Which biaxial strain in the (001) plane gives Li4NF (I4_1/a) a density of 1.75 g/cm³, within 0.01 g/cm³? Calculations with PBEsol, carried out in Quantum ESPRESSO 7.5, settle this. Runs can be carried out at -2.4, -1.2, 0, +1.2 and +2.4 %, and at no other setting.

The search begins at −1.2 %, which yields 1.79 g/cm³. Because stretching a crystal usually lowers its density, the search can respond to a value that is too high in a definite way. It continues with +1.2 %. That run gives 1.72 g/cm³. A straight line through the last two runs reaches the target at about +0.2 %. The nearest available setting is 0 %, which gives 1.75 g/cm³. The target of 1.75 g/cm³ is thus met within the tolerance. The search ends after three runs.